The question is at which pressure the elastic constant C44 of BPO4 (I-4) reaches 78.81 GPa, within 3.00 GPa. I answered it with PBEsol calculations in Quantum ESPRESSO. I can only run it at 0, 4, 8 and 16 GPa.

The first run, at 0 GPa, gives 62.11 GPa. My first run sat at the very end of the available settings. Its value came out too low. So the search can only move in one direction. I ran 8 GPa next. The result is 86.08 GPa. Drawing a straight line through the last two points puts the target near 5.6 GPa. The nearest setting I can use is 4 GPa. It gives 72.80 GPa. The search ends without a match. The results for 4 GPa and 8 GPa bracket 78.81 GPa, and there is no setting between these two. Still, neither is close enough. I would report 4 GPa, which gives 72.80 GPa and is the closer of the two. A linear estimate puts the crossing at about 5.8 GPa.